# The thickness of a film with (110) faces that brings Li2InNi (F-43m) to a chosen mean nearest-neighbour distance

The mean nearest-neighbour distance of Li2InNi (F-43m) should come to 2.5572 Å, within 0.0020 Å. The question is which thickness of a film with (110) faces achieves this, and PET-OMat-S calculations in UPET 0.3.1 settle it. Runs were possible at a fixed set of values, namely 4.3, 6.5, 8.7 and 10.8 Å.

A first run at 6.5 Å returns 2.5906 Å. So far the value is too high. To learn which way to move, we also run at 8.7 Å. That gives 2.5922 Å.

The change went the wrong way. The next run reverses course to 4.3 Å. It returns 2.5581 Å. This result is close enough to the target of 2.5572 Å. The search is over after three runs.